At what biaxial strain in the (0001) plane does Ba2TeS (R-3m) have a strain normal to the plane of -1.15 %, to within 0.10 %? I find out with calculations in GPAW, using r2SCAN. Calculations can be done at -1.5, -0.75, +0.75 and +1.5 % and at no other settings.

The run at -0.75 % comes first and gives 0.69 %.

Because a crystal that is stretched in a plane usually gets thinner across it, a value that is too high tells me which side to search. I choose +1.5 % and obtain -1.40 %.

The target lies between the results at -0.75 % and +1.5 %, so I run next at +0.75 %, between the two. It gives -0.70 %.

No available setting meets the target. The neighbouring settings +0.75 % and +1.5 % give results on either side of -1.15 %, and neither is close enough. I report +1.5 % as the closest, with -1.40 %, and estimate by linear interpolation that the target would be reached at about +1.23 %.

The table below gathers every run from this entry, in the order I carried them out.

```
strain (%),normal strain (%)
-0.75,0.69
1.5,-1.40
0.75,-0.70
```